At which biaxial strain in the (10-10) plane does the Fermi velocity of NiAs (NiAs type) reach 5.45 ×10⁵ m/s, within 0.01 ×10⁵ m/s? Calculations with PBE in Elk should answer this. Before the calculations, each structure was relaxed with PBEsol. Calculations can be done at -1, 0, +1 and +2 % and at no other setting.

Run one is at +2 % and yields 5.50 ×10⁵ m/s.

We started at the end of the range, and the result came out too high. That leaves settings on one side only. Next is +1 %, which gives 5.45 ×10⁵ m/s. That matches 5.45 ×10⁵ m/s within the tolerance, so no more runs are needed.